## A search among films with (100) faces for a prescribed ionisation energy

Which of 8 films with (100) faces has an ionisation energy of 5.1 eV (tolerance 0.1 eV)? Candidates are evaluated sequentially with vdW-DF in SIESTA. Structural relaxation was performed with PBEsol before the property calculations. Previously calculated band gaps for all candidates are as follows.

| candidate | crystal structure | film | band gap (eV) |
|---|---|---|---|
| Pb5Te2Se3(100) | C2/m | 19.1 Å | 0.854 |
| MgSiO3(100) | C2/m | 18.5 Å | 4.695 |
| Si2Sn(100) | Imma | 4.0 Å, H-capped | 1.499 |
| MgCd4Te3Se2(100) | I-4m2 | 6.7 Å | 1.547 |
| SiGeO4(100) | P2_1 | 4.4 Å | 4.140 |
| GaIn2As3(100) | I-4m2 | 8.4 Å | 0.987 |
| Sr2ZrTiO6(100) | I4/m | 11.2 Å | 3.048 |
| SiGe4(100) | C2/m | 17.2 Å, H-capped | 0.831 |

The selection is guided by earlier results for films with (100) faces: in these, band gap and ionisation energy mostly increase together.

For Sr2ZrTiO6(100), the first candidate, the calculated ionisation energy is 6.0 eV. The next candidate, MgCd4Te3Se2(100), has a smaller band gap of 1.547 eV, chosen because the last result was too high. Its result is 5.2 eV. As this result lies within tolerance of the target value, this crystal is the one sought.